Out of 11 crystals of two elements, one is sought whose cohesive energy equals 5.21 eV/atom within 0.10 eV/atom. The cohesive energy is computed candidate by candidate with r2SCAN in VASP. All calculations start from structures that had been relaxed with HSE06. For each candidate the mean atomic mass is known in advance, as listed below.

| candidate | mean atomic mass (u) |
|---|---|
| MgO (wurtzite) | 20 |
| Cu3P (ReO3 type) | 55 |
| InI (Cmcm) | 121 |
| InBr (Cmcm) | 97 |
| GaSb (zinc blende) | 96 |
| SrO2 (I4/mmm) | 40 |
| SiC (wurtzite) | 20 |
| ZnS (wurtzite) | 49 |
| ZnO (wurtzite) | 41 |
| BaO (NiAs type) | 77 |
| BaO2 (I4/mmm) | 56 |

Earlier results for crystals of two elements show that the mean atomic mass and the cohesive energy mostly move in opposite directions. This trend guides the choice of candidates.

1. The calculation begins with Cu3P and yields 3.50 eV/atom.
2. The target lies above this value. The next crystal should have a lower mean atomic mass, and MgO, at 20 u, is chosen. Its result is 5.13 eV/atom.

This crystal is therefore the one sought, and the search ends.